**Films with (010) faces: identification of a crystal with a specified ionisation energy**

Task: among 11 films with (010) faces, find one with an ionisation energy of 5.6 eV ± 0.1 eV. Candidates are calculated one by one with r2SCAN+rVV10 in VASP. Geometries: relaxed earlier with PBE.

From earlier calculations, the band gap is available for every candidate. These values are tabulated below.

| candidate | crystal structure | film | band gap (eV) |
|---|---|---|---|
| BaAg2SnSe4(010) | I222 | 3.9 Å | 2.055 |
| Ba2PdO3(010) | Immm | 8.3 Å | 0.490 |
| SnSiO4(010) | Cmmm | 6.5 Å | 1.996 |
| Al4SbAsP2(010) | Cm | 4.1 Å | 2.258 |
| Ga3SbAs2(010) | Imm2 | 18.8 Å | 0.628 |
| MgSiP2(010) | Pna2_1 | 8.1 Å | 1.821 |
| GeSnO4(010) | Cmmm | 10.0 Å | 1.196 |
| LiPbIO(010) | C2/m | 8.1 Å | 3.069 |
| Zn4SeS3(010) | Cm | 7.8 Å | 2.727 |
| AlIn3P4(010) | Cm | 6.2 Å | 0.940 |
| Ge2Sb2Te5(010) | Cm | 12.2 Å | 0.583 |

In earlier results for films with (010) faces, the ionisation energy is mostly higher where the band gap is larger. This was taken as a guide for the search among films with (010) faces.

1. For SnSiO4(010), taken first, the ionisation energy is found to be 7.9 eV.
2. Since the result is too high, Ba2PdO3(010) follows, its band gap being smaller at 0.490 eV. It gives 3.2 eV.
3. Linear estimate: band gap about 1.259 eV. The closest remaining candidate is GeSnO4(010), at 1.196 eV. Result: 7.5 eV.
4. From a straight line through the latest two points, a band gap of about 0.884 eV is expected. AlIn3P4(010) (0.940 eV) is calculated next: 5.6 eV.

With this result the search ends, since this crystal is the one being looked for.